Which of 17 crystals that contain sulfur has a minimum direct gap of 0.843 eV, within 0.050 eV, was determined by calculating the minimum direct gap of the candidates one by one with PBE+D3(BJ) in Quantum ESPRESSO 7.5. The following table lists the candidates together with their mean nearest-neighbour distance, taken from earlier calculations.

<table>
<tr><th>candidate</th><th>structure</th><th>mean nearest-neighbour distance (Å)</th></tr>
<tr><td>InSbS3</td><td>C2/m</td><td>2.538</td></tr>
<tr><td>As2S3</td><td>P-1</td><td>2.288</td></tr>
<tr><td>SbSeS</td><td>C2/m</td><td>2.462</td></tr>
<tr><td>GaInS2</td><td>P6_3mc</td><td>2.440</td></tr>
<tr><td>Al2SeS</td><td>P-6m2</td><td>2.382</td></tr>
<tr><td>Sn2SeS3</td><td>P3m1</td><td>2.612</td></tr>
<tr><td>SiSeS</td><td>P3m1</td><td>2.372</td></tr>
<tr><td>Be3CS</td><td>P3m1</td><td>1.903</td></tr>
<tr><td>Al2Cu2Bi2S3Cl8</td><td>P6_3/m</td><td>2.238</td></tr>
<tr><td>In4TeSeS2</td><td>P3m1</td><td>2.647</td></tr>
<tr><td>Ga3InS4</td><td>P3m1</td><td>2.394</td></tr>
<tr><td>InSb2S4Cl</td><td>C2/m</td><td>2.549</td></tr>
<tr><td>GaIn3S4</td><td>Cm</td><td>2.457</td></tr>
<tr><td>AgBiSCl2</td><td>Cmcm</td><td>2.647</td></tr>
<tr><td>SrBiS2F</td><td>P4/nmm</td><td>2.564</td></tr>
<tr><td>Sn2Se3S</td><td>P3m1</td><td>2.689</td></tr>
<tr><td>AlGaSeS</td><td>P3m1</td><td>2.396</td></tr>
</table>

For crystals that contain sulfur, earlier results indicate that the minimum direct gap is mostly smaller when the mean nearest-neighbour distance is larger. This relation was applied in selecting the candidates.

A value of 2.112 eV was obtained for the first candidate, Be3CS. As the value was too high, SiSeS was taken next because of its larger mean nearest-neighbour distance of 2.372 Å. A value of 1.450 eV was obtained. Since the value exceeded the target, SrBiS2F, with a larger mean nearest-neighbour distance of 2.564 Å, was calculated next, yielding 0.861 eV. This crystal matches the target of 0.843 eV within the tolerance and was accordingly taken as the result of the search.